Our target is a strain normal to the plane of -1.9 % for WSiGeO6 (P2), within 0.2 %, and the setting to vary is the biaxial strain in the (001) plane. Each run is a PET-MAD-S 1.6 calculation in UPET. The choice is limited, as the calculations can be carried out only at -2, -1, +1 and +2 %.

The opening run is made at -1 % and returns 0.8 %.

At this point the value is too high. It is well established that a crystal that is stretched in a plane usually gets thinner across it, so +2 % is the sensible next step. It gives -1.8 %.

This falls within the tolerance of the target, and the search ends after two runs.